The share of Ge replaced by Si is sought at which Ge3N4 (I-43d) has a longitudinal speed of sound of 7.655 km/s (tolerance 0.100 km/s). Runs are done with PET-OMat-S+D3(BJ) in UPET. The available settings are limited to 0, 16.7, 50, 83.3 and 100 %, and no runs are possible in between.

A first run at 50 % gives a value of 9.158 km/s. The result lies above the target. A second run at 16.7 % is made to find the direction and yields 7.996 km/s. The last two runs, joined by a straight line, point to roughly 7 %. Run at 0 %: 7.447 km/s. Neither 0 % nor 16.7 % gives a result within tolerance, although the target of 7.655 km/s lies between them and no setting exists in between. The better of the two is 0 %, at 7.447 km/s. A linear estimate places the target at approximately 6 %.